### The thickness of a film with (110) faces required for a target mean nearest-neighbour distance in YHg (CsCl type)

The aim was to find the thickness of a film with (110) faces for which the mean nearest-neighbour distance of YHg (CsCl type) equals 3.193 Å within 0.001 Å. All runs used SevenNet-0 in SevenNet 0.13.0. Calculations are available only at the following settings: 7.8, 10.4, 13 and 15.6 Å.

The first run, at 7.8 Å, gives 3.182 Å. The first run used the extreme setting and returned a value that was too low. This left settings on a single side of it, of which 13 Å was tried next. The result was 3.193 Å. This agrees with the target of 3.193 Å within the tolerance, and the search ends after two runs.